Using Quantum ESPRESSO 7.5 with LDA, we search for the biaxial strain in the (110) plane that gives Be2C (antifluorite) a band gap of 1.20 eV, accepting any result within 0.01 eV of this value. Only the settings 0, +0.8, +1.6 and +2.4 % are admissible in the runs, which means that the search proceeds over these values alone.

The search opens with a run at +2.4 %, which gives 1.03 eV. The extreme setting used in the first run produced a value that was too low, which leaves only one side of the range open. The run with +0.8 % follows and gives 1.14 eV.

From a straight line through the last two points, the target should lie at about −0.07 %. The closest setting that can be used is 0 %, which yields 1.20 eV. With this value inside the tolerance, the search is complete after three runs.